The aim is to identify, among 12 crystals of space group P3m1 that contain arsenic, a crystal whose formation energy is −0.166 eV/atom within 0.010 eV/atom. Calculations with WC in SIESTA are performed on one candidate at a time. Previous calculations have established the volume per atom of each candidate, and these values are summarized in the table.

| candidate | volume per atom (Å³) |
|---|---|
| Ga5InSb3As3 | 26.984 |
| Ga2InBiAs2 | 27.998 |
| AlGa2BAs2N2 | 14.697 |
| GaIn2SbAs2 | 28.871 |
| Al2SbAs | 26.378 |
| Ga5InAs3P3 | 22.626 |
| In6Sb4AsP | 32.493 |
| Ga5InBi3As3 | 28.523 |
| Al2GaAs2N | 18.735 |
| Ga2InSbAs2 | 27.106 |
| GaInAsN | 19.298 |
| AlGa2SbAs2 | 25.350 |

Among crystals of space group P3m1 that contain arsenic, previous calculations indicate that a larger volume per atom generally accompanies a higher formation energy. The search is directed accordingly.

The initial candidate, Al2SbAs, gives a value of −0.272 eV/atom.

Since the value falls short of the target, the search turns to a crystal with a larger volume per atom, namely In6Sb4AsP (32.493 Å³). The result is −0.087 eV/atom.

The last two results, taken along a straight line, suggest a volume per atom near 29.882 Å³. Among those not yet calculated, GaIn2SbAs2 comes closest at 28.871 Å³. Its result is −0.126 eV/atom.

Since the value exceeds the target, the search turns to a crystal with a smaller volume per atom, namely Ga5InSb3As3 (26.984 Å³). The result is −0.164 eV/atom.

With this value the search is complete, as this crystal meets the requirement.